# Search for the pressure that gives Co3Ru2Si10 (R-3m) the wanted lattice parameter a

For Co3Ru2Si10 (R-3m), the pressure was sought at which the calculated lattice parameter a equals 3.727 Å within 0.004 Å. All runs used PET-OMat-S in UPET 0.3.1. At 0, 2.5, 5 and 10 GPa, and at no other setting, runs could be performed.

The search begins at 0 GPa, where the result is 3.798 Å. Given that pressure usually shortens the lattice parameters, and that the value so far is too high, the next setting is 2.5 GPa. It gives 3.778 Å. Joining the last two runs by a straight line gives an estimate of about 8.9 GPa, and the closest setting that can be used, 10 GPa, gives 3.724 Å. This lies within the tolerance, so the search ends here.